## Searching crystals that contain gallium for a wanted effective electron mass

This entry searches 15 crystals that contain gallium for one with an effective electron mass of 0.328 mₑ, allowing 0.010 mₑ. I calculate candidates in turn with PBEsol, using VASP 6.6.1. The following table shows the minimum direct gap of the candidates, as obtained in earlier calculations.

```
candidate          minimum direct gap (eV)
GaH3NF3 (Aem2)                       5.537
GaAl3N4 (P3m1)                       3.285
GaBO3 (R-3c)                         4.160
Ga3InO6 (R3)                         2.247
GaCuS2 (P6_3/mmc)                    0.542
Al2Ga2P3Cl3 (C2)                     1.171
AlGa2N3 (Imm2)                       2.438
Sc3GaInN5 (R3m)                      1.665
Ga2InBiO6 (P-3m1)                    1.679
ScGaIn2N4 (Pm)                       0.967
Ga6SbAsP4 (Cm)                       0.737
Y2GaInO6 (P-6m2)                     2.614
YGaInN3 (Cm)                         1.797
Al4GaAsP4 (R3m)                      1.736
Sc2Zn2AlGaO8 (Pm)                    2.736
```

For crystals that contain gallium, earlier results suggest that a larger minimum direct gap mostly goes with a larger effective electron mass, and the choice of candidates follows this. GaBO3 is calculated first and gives 0.575 mₑ. Above target. The next choice is Al4GaAsP4, with a smaller minimum direct gap of 1.736 eV, giving 0.324 mₑ. The search is complete after two runs, since this crystal is the one that was looked for.